At what biaxial strain in the (110) plane does the band gap of SiO2 (I-42d) reach 6.93 eV, to within 0.02 eV? We answer this with calculations using r2SCAN in GPAW. The calculations can be carried out only at the following settings: -4.5, -3, -1.5 and 0 %.

We begin at −3 % and obtain 6.82 eV.

We are below the target, but with only one point we cannot say which way to move. A run at 0 % gives 6.60 eV.

A linear estimate from the last two runs puts the target at roughly −4.5 %. The nearest setting we can use is −4.5 %, and there the result is 6.92 eV.

That result is close enough to the target of 6.93 eV, and the search ends after three runs.